## How to search crystals that contain silicon for a target band gap

Here we search among 16 crystals that contain silicon for a band gap of 3.67 eV. A result within 0.20 eV counts as a match. We calculate the candidates one after another with G0W0@PBE in ABINIT. The crystal structures used here were relaxed beforehand with a different method, PBEsol.

The table below lists the mean atomic mass of each candidate, which is already known:

| candidate | structure | mean atomic mass (u) |
|---|---|---|
| ZrSiO4 | F-43m | 30.6 |
| TiPtSi | half-Heusler | 90.3 |
| ZrPtSi | half-Heusler | 104.8 |
| TiPdSi | half-Heusler | 60.8 |
| SiGe | wurtzite | 50.4 |
| Si2SnC3 | P3m1 | 35.2 |
| SiGe | Cm | 50.4 |
| Si2PbC3 | P3m1 | 49.9 |
| SiO2 | rutile | 20.0 |
| TiNiSi | half-Heusler | 44.9 |
| Si3Ge | P3m1 | 39.2 |
| SiSn | P3m1 | 73.4 |
| SrGaSiH | P3m1 | 46.6 |
| SiGeS4 | I-4 | 38.2 |
| TiSiC2 | P3m1 | 25.0 |
| TiSiO4 | F-43m | 23.3 |

Earlier calculations on crystals that contain silicon show a trend that guides our choice: crystals of this kind with a higher mean atomic mass mostly have a smaller band gap.

1. We begin the search with Si2PbC3. The result is 0.81 eV.
2. Too low. So the next pick has a lower mean atomic mass. TiSiO4, with 23.3 u, gives 7.03 eV.
3. From a straight line through the two most recent results, we aim for a mean atomic mass of about 37.7 u. The nearest candidate left is SiGeS4, at 38.2 u, and the calculation gives 3.72 eV.

That is within the tolerance, which means we have found the crystal we wanted.